# SiGeO4 (P321): pressure required for a target mean nearest-neighbour distance

The pressure is sought at which SiGeO4 (P321) has a mean nearest-neighbour distance of 1.6470 Å, within 0.0010 Å, using calculations with PBEsol in Quantum ESPRESSO. No settings other than 0, 3, 6 and 9 GPa were accessible to the calculations.

The initial run at 0 GPa yields 1.6664 Å. Since pressure usually brings the atoms closer together and the present value is too high, 6 GPa is the natural next setting. It yields 1.6531 Å. By a linear estimate from the last two runs, the target lies at about 8.8 GPa. The nearest setting, 9 GPa, yields 1.6469 Å. This falls within the tolerance, which concludes the search.

The table below summarizes every run, arranged in the sequence in which it was performed.

| pressure (GPa) | mean nearest-neighbour distance (Å) |
|---|---|
| 0 | 1.6664 |
| 6 | 1.6531 |
| 9 | 1.6469 |